## A target band gap among crystals of space group R3

Among 11 crystals of space group R3, the aim is to find a crystal with a band gap of 1.8 eV, within 0.1 eV. Each candidate is calculated in turn, using LDA in GPAW 26.7.0. The structures used here were relaxed beforehand with PBE, a separate method from the one used for the properties.

Already known for every candidate, the mean atomic mass is given in the following table.

| candidate | mean atomic mass (u) |
|---|---|
| LaScAlBiO6 | 51.58 |
| Na2Ta2S3O3 | 55.21 |
| Li2NbPO6 | 23.38 |
| Li2NbSbO6 | 32.45 |
| Co3RuSi4 | 48.78 |
| MgZnSiSnO6 | 33.25 |
| CeTaPb2O6 | 83.15 |
| HfZn2GeO6 | 47.79 |
| KLiTa2O6 | 50.39 |
| Li2NbBiO6 | 41.18 |
| Li2NbAsO6 | 27.77 |

In earlier results for crystals of space group R3, crystals whose mean atomic mass is higher mostly have a band gap that is smaller, which serves as a guide for the selection.

The first calculation, for Na2Ta2S3O3, yields 1.1 eV. With the last result too low, HfZn2GeO6 is chosen next for its lower mean atomic mass of 47.79 u. Its calculation gives 2.7 eV. From the last two points, a linear estimate suggests a mean atomic mass of roughly 51.96 u. The candidate nearest to this is LaScAlBiO6, with 51.58 u, and its result is 2.4 eV. The search ends here without a match. Taken together, the results so far and the rule that guided the search place the wanted crystal at a mean atomic mass between 51.58 u and 55.21 u, yet none of the untried candidates falls in that range. The closest result came from LaScAlBiO6, at 2.4 eV.